We calculate the transverse speed of sound of 8 crystals that contain scandium one after the other with SevenNet-l3i5+D3(BJ) in SevenNet, until a value lies within 0.1 km/s of 3.9 km/s.

Already available is the mean atomic mass of every candidate, as shown below.

| candidate | structure | mean atomic mass (u) |
|---|---|---|
| Sc3SbO6 | R3 | 35.26 |
| Sc4AlN5 | I4/mmm | 27.68 |
| GdScO3 | Pnma | 50.04 |
| Sc3Zn2AlO8 | R-3m | 30.04 |
| LaScTa2O8 | P2 | 56.15 |
| YScO3 | Pnma | 36.37 |
| YSc4N5 | C2/m | 33.88 |
| GdYSc2O6 | Pmn2_1 | 43.21 |

Among crystals that contain scandium, a higher mean atomic mass has mostly gone with a lower transverse speed of sound in earlier results, and the search uses this as a guide. For GdScO3, the first candidate, the transverse speed of sound comes out at 3.4 km/s. That is too low, so a crystal with a lower mean atomic mass comes next: YScO3, with a mean atomic mass of 36.37 u. It gives 3.9 km/s. This crystal meets the target of 3.9 km/s, and the search stops here.